Search over biaxial strain in the (110) plane for GaAl3N4 (P-4m2). Target minimum direct gap: 3.152 eV within 0.009 eV. Each run is a PBEsol calculation in ABINIT 10.8.3. The choice is limited to -3.6, -2.4, -1.2 and 0 %. Runs at other settings are not possible.

First setting 0 %. The value comes out as 3.217 eV.

Run one was at an extreme setting. The value was above the target. Only one direction is left to search. −1.2 % was tried next. Result: 3.153 eV. The value is within the tolerance. The target was 3.152 eV. Runs made: two runs.